## On locating a prescribed band gap among crystals of space group R32 that contain oxygen

One of 8 crystals of space group R32 that contain oxygen with a band gap of 1.525 eV, within a tolerance of 0.100 eV, is sought. The candidates are calculated in turn with PBE, using Quantum ESPRESSO.

Earlier calculations provide the formation energy for every candidate. These values are collected in the following table.

```
candidate,formation energy (eV/atom)
SrSc2TiO6,-3.090
BaZrAl2O6,-2.838
AlIn2BO6,-1.978
CdSiO3,-1.759
LaIn3B4O12,-2.297
BaSc2HfO6,-3.174
KNb2CuO6,-2.131
BaAl2PbO6,-2.144
```

In earlier results for crystals of space group R32 that contain oxygen, the band gap mostly falls as the formation energy rises, a higher formation energy going with a smaller band gap. This trend guides the selection.

As the first candidate, BaSc2HfO6 is taken. Its band gap comes out as 2.853 eV. Since the value exceeds the target, a candidate with a higher formation energy is chosen, namely LaIn3B4O12 (−2.297 eV/atom). The calculation yields 3.241 eV. For LaIn3B4O12, the result departs from the target instead of approaching it. The formation energy therefore cannot be the sole guide, and the search goes on. To lower the result, a crystal with a higher formation energy is required, and CdSiO3, with −1.759 eV/atom, is selected. It gives 1.564 eV. The target of 1.525 eV is met within the tolerance, and the search among the crystals ends here.